In2Cd3SiO8 (Cm): adjusting the share of Cd replaced by Mg to reach a given lattice parameter c

In this exercise we ask at which share of Cd replaced by Mg the lattice parameter c of In2Cd3SiO8 (Cm) reaches 5.9954 Å, within 0.0200 Å. We answer the question with SevenNet-0 calculations in SevenNet. For this task, the runs have been set up at 0, 33.3, 66.7 and 100 % and at no other settings.

Our first run is at 100 %, and it comes out at 5.8784 Å.

Run one took an extreme setting and fell short. Settings on one side are all that is left. Trying 66.7 % gives 6.0001 Å. This result is within the tolerance, which completes the search.